At which biaxial strain in the (001) plane does the minimum optical phonon frequency of SiO2 (rutile) reach 217 cm⁻¹? A deviation of 4 cm⁻¹ is allowed. The runs use PET-OMat-S in UPET 0.3.1. The settings at which a calculation may be performed are restricted to 0, +0.75, +1.5 and +2.25 %.

A first calculation at 0 % gives 190 cm⁻¹. The first run used a setting at one end of the range. Its result was too low. Only settings on one side remain. The next run uses +0.75 %. It gives 216 cm⁻¹. The target is 217 cm⁻¹, and this is within the tolerance. We stop here.